The task: find, among 8 crystals of three elements, one with an elastic constant C11 of 106.1 GPa, to within 4.0 GPa. Each candidate is calculated separately with LDA in CP2K.

Each candidate's mean nearest-neighbour distance has been calculated before. The values are listed below.

| candidate | structure | mean nearest-neighbour distance (Å) |
|---|---|---|
| GeSnTe2 | P4/mmm | 3.04 |
| Sn2Se3S | P3m1 | 2.66 |
| MoTeSe | P-6m2 | 2.60 |
| Na3SbS4 | I-43m | 2.55 |
| Hg3NF3 | Pm-3m | 2.37 |
| Al2AsP | P-4m2 | 2.38 |
| AlGa2Sb3 | P3m1 | 2.63 |
| AgSbI4 | P3m1 | 3.02 |

Earlier results for crystals of three elements show that a larger mean nearest-neighbour distance mostly goes with a lower elastic constant C11. This guides the choice.

The search begins with Al2AsP, which gives 152.2 GPa. This is too high. So the next crystal should have a larger mean nearest-neighbour distance. We take AlGa2Sb3, with mean nearest-neighbour distance 2.63 Å. It gives 107.0 GPa. This is the crystal we wanted. It took two runs.